## Screening crystals of two elements for a wanted mean nearest-neighbour distance

The question is which of 12 crystals of two elements reaches a mean nearest-neighbour distance of 2.2096 Å, to within 0.0600 Å. Each candidate is calculated in turn using r2SCAN in GPAW 26.7.0.

Below, the table lists the mean atomic mass of each candidate, which is already known.

| candidate | mean atomic mass (u) |
|---|---|
| Al2Cu (P4/mmm) | 39.2 |
| CsAu (CsCl type) | 164.9 |
| CsBi2 (cubic Laves) | 183.6 |
| KNa (CsCl type) | 31.0 |
| BeSe (wurtzite) | 44.0 |
| CdSe (P3_221) | 95.7 |
| LuI2 (fluorite) | 142.9 |
| Ti3Au (Pm-3n) | 85.1 |
| Al5W (P6_322) | 53.1 |
| AlN (WC type) | 20.5 |
| TiF2 (fluorite) | 28.6 |
| VSi2 (P6_422) | 35.7 |

Among crystals of two elements, a higher mean atomic mass has mostly come with a larger mean nearest-neighbour distance in earlier results. The search used this to decide which candidate to try.

The first candidate is VSi2, and its mean nearest-neighbour distance comes out as 2.4786 Å. Because this is too high, we move to a lower mean atomic mass and calculate AlN, whose mean atomic mass is 20.5 u. This gives 2.0725 Å. A linear estimate from the last two results points to a mean atomic mass of about 25.6 u. The closest remaining candidate is TiF2, with 28.6 u, which gives 2.2258 Å. This is within the tolerance, and the search ended after three runs with this crystal.